The question is at which pressure the lattice parameter b of TiTaO4 (Cmmm) reaches 6.6577 Å, within 0.0050 Å. Calculations with PBEsol in VASP 6.6.1 answer it. Calculations are available only at 0, 2.5, 5, 7.5 and 10 GPa, so the answer must be chosen from these settings.

The first run, at 0 GPa, gives 6.7477 Å. The value so far is too high. Since pressure usually shortens the lattice parameters, the next run uses 5 GPa, which gives 6.6989 Å. A linear estimate from the last two results puts the target at about 9.2 GPa, so the run is made at 10 GPa, the closest setting available, and gives 6.6571 Å. This meets the target of 6.6577 Å within the tolerance, and no further runs are needed.

For reference, the runs described above are listed below in the order of execution.

| pressure (GPa) | b (Å) |
|---|---|
| 0 | 6.7477 |
| 5 | 6.6989 |
| 10 | 6.6571 |